Crystals of three elements selected by their formation energy

Among 11 crystals of three elements, we search for one whose formation energy equals -1.8229 eV/atom to within 0.0700 eV/atom. Each candidate is calculated in turn with r2SCAN in VASP. Earlier calculations provide the mean nearest-neighbour distance for all of the candidates, summarised in the table that follows.

```json
[
  {"candidate": "Zn2HgS3 (R3m)", "mean nearest-neighbour distance (Å)": 2.3645},
  {"candidate": "CdCo2Ge (Heusler)", "mean nearest-neighbour distance (Å)": 2.5885},
  {"candidate": "Zn7HgTe8 (Pm)", "mean nearest-neighbour distance (Å)": 2.6540},
  {"candidate": "TaWSi2 (Pmc2_1)", "mean nearest-neighbour distance (Å)": 2.5078},
  {"candidate": "VMoN2 (Pmm2)", "mean nearest-neighbour distance (Å)": 2.1071},
  {"candidate": "CdHg5Se6 (P31m)", "mean nearest-neighbour distance (Å)": 2.6725},
  {"candidate": "TiAl2Co (R3m)", "mean nearest-neighbour distance (Å)": 2.5408},
  {"candidate": "Sc6VTe2 (P-62m)", "mean nearest-neighbour distance (Å)": 2.8596},
  {"candidate": "Zr3CN2 (P-3m1)", "mean nearest-neighbour distance (Å)": 2.2969},
  {"candidate": "ZrGe2O6 (C222)", "mean nearest-neighbour distance (Å)": 1.7723},
  {"candidate": "GeSnO4 (Pnc2)", "mean nearest-neighbour distance (Å)": 1.8941}
]
```

The choice of candidates is guided by earlier results for crystals of three elements, in which a larger mean nearest-neighbour distance usually came with a higher formation energy.

Starting with CdHg5Se6, we obtain a formation energy of -0.3195 eV/atom. This is too high, so a crystal with a smaller mean nearest-neighbour distance is chosen next: VMoN2, with a mean nearest-neighbour distance of 2.1071 Å. It gives -0.9334 eV/atom. Being above the target, this result leads us to ZrGe2O6, which has a smaller mean nearest-neighbour distance of 1.7723 Å. The calculation returns -2.3039 eV/atom. From a linear estimate based on the last two results, the target should lie at a mean nearest-neighbour distance near 1.8898 Å. The nearest remaining candidate, GeSnO4 at 1.8941 Å, gives -1.8181 eV/atom. The search thus ends with this crystal, which matches the target of -1.8229 eV/atom within the tolerance. In total it took four runs.